Which of 8 crystals of two elements has a longitudinal speed of sound of 7.4 km/s, within 0.2 km/s? Calculations with r2SCAN in VASP, one candidate at a time, can find out. The table below lists the volume per atom of each candidate, taken from earlier calculations.

| candidate | volume per atom (Å³) |
|---|---|
| HgTe (P3_121) | 32.7 |
| Cu3Pt (Cu3Au type) | 12.5 |
| CaIn (CsCl type) | 28.4 |
| BaSi2 (P4_132) | 25.5 |
| Th3Y (Cu3Au type) | 32.4 |
| VCr3 (Fm-3m) | 11.6 |
| RuO2 (Pa-3) | 9.5 |
| TiS2 (Fd-3m) | 19.7 |

Guided by earlier results for crystals of two elements, the search relies on the finding that those with a larger volume per atom mostly show a lower longitudinal speed of sound.

The first candidate is Cu3Pt, and its longitudinal speed of sound comes out as 4.6 km/s. To bring the value up, a crystal with a smaller volume per atom is chosen: RuO2, at 9.5 Å³. It gives 8.3 km/s. A straight line through the last two results puts the target at a volume per atom of about 10.2 Å³. Of the candidates left, VCr3 comes nearest (11.6 Å³), and it gives 7.4 km/s. That matches the target of 7.4 km/s, so this crystal is the one sought.